Goal: find, among 13 crystals that contain oxygen, a crystal whose minimum direct gap is 4.61 eV within 0.09 eV. Calculations use PBE0 in VASP 6.6.1, one candidate at a time. Before these calculations, all crystal structures had been relaxed with PBE. The mean atomic mass of each candidate is already known and is listed below.

| candidate | mean atomic mass (u) |
|---|---|
| Ba2ZrTiO6 (Pmm2) | 51.0 |
| Rb3K3Ag2O2 (P-4m2) | 62.1 |
| HfSiO4 (P-3m1) | 45.1 |
| BaTi2PbO6 (I4mm) | 53.6 |
| Sc2AlCu3O6 (C2/m) | 33.6 |
| BeO (zinc blende) | 12.5 |
| HfGeO4 (P-42_1m) | 52.5 |
| Sr2TiPbO6 (I4/m) | 52.6 |
| SrTi2PbO6 (I4mm) | 48.7 |
| ScGaCu2O4 (P-3m1) | 38.2 |
| ZrTiO4 (P2_1/m) | 33.8 |
| CuScO2 (P6_3/mmc) | 35.1 |
| BaTiO3 (P4mm) | 46.6 |

Guiding the choice: in earlier results for crystals that contain oxygen, those with a higher mean atomic mass mostly had a smaller minimum direct gap. The search starts with Rb3K3Ag2O2, whose minimum direct gap comes out at 1.78 eV. With the value too low, ScGaCu2O4 comes next for its lower mean atomic mass of 38.2 u, and it gives 4.17 eV. The two most recent results, joined by a straight line, point to a mean atomic mass of roughly 33.8 u. ZrTiO4, with 33.8 u, is the nearest remaining candidate, and its calculation gave 5.16 eV. The linear estimate from the last two results is a mean atomic mass of about 36.2 u. Of the crystals left, CuScO2, at 35.1 u, is nearest, and it gives 4.51 eV. Search closed without a result. The target was 4.61 eV, and from the completed runs and the search rule the mean atomic mass needed falls between 33.8 u and 35.1 u. For the candidates still untried, every mean atomic mass lies outside that range. CuScO2's result of 4.51 eV came closest.